This search fixes the pressure for which SiGeO4 (P6_3) reaches a lattice parameter c of 8.82 Å, give or take 0.01 Å. Calculations: PBE, VASP. The setup allows runs at 0, 3, 6, 9 and 12 GPa and at no other settings.

We start at 6 GPa and get 8.86 Å.

The current value is too high. Because pressure usually shortens the lattice parameters, the search continues with 9 GPa and gets 8.82 Å.

This is within the tolerance, so the search stops here.